Using r2SCAN+D3(BJ) in the unnamed code, I searched for the biaxial strain in the (010) plane that brings the strain normal to the plane of NbW3Te4S4 (Pm) to -0.9 %, within 0.1 %. The settings are limited to -2.4, -1.2, +1.2 and +2.4 %, so any run has to use one of them.

The first run, at +2.4 %, gave -1.5 %.

The value so far is too low. Since a crystal that is stretched in a plane usually gets thinner across it, I moved to +1.2 %, which gave -0.9 %.

Since this lies within the tolerance, no further runs were needed. The search took two runs in total.